The question is at which biaxial strain in the (001) plane the volume per atom of AlSb (zinc blende) reaches 28.7 Å³, within 0.1 Å³. We answer it with LDA calculations in VASP. Any run has to use one of -4.5, -3, -1.5 and 0 %. Settings in between are not available.

The first calculation is at -1.5 %, and it gives 28.4 Å³.

The value so far is too low. Since stretching a crystal usually gives it more volume, the next setting to try is 0 %, and it gives 28.8 Å³. That is inside the tolerance. No further runs are needed.